Biaxial strain in the (001) plane required for a target density in Be2GeSnAs4 (I-4)

For Be2GeSnAs4 (I-4), runs with PBEsol in the unnamed code were used to locate the biaxial strain in the (001) plane that gives a density of 5.013 g/cm³ ± 0.010 g/cm³. Calculations are available only at the following settings: -1, 0, +1 and +2 %.

The run at 0 %, the first of the series, gives 5.096 g/cm³.

As stretching a crystal usually lowers its density, and the value obtained so far was too high, the search continued with +1 %. The result was 5.036 g/cm³.

The direction was correct, but the target was not yet reached. At +2 %, the result is 4.979 g/cm³.

The closest result, 5.036 g/cm³, was obtained with +1 %, but it is not within the tolerance. Neither is the result of the neighbouring setting. The two settings, +1 % and +2 %, give values on either side of 5.013 g/cm³, and a linear estimate places the target at approximately +1.4 %.

All of the runs described in this section appear in the table below, ordered as they were performed.

```
strain (%)  density (g/cm³)
0                     5.096
1                     5.036
2                     4.979
```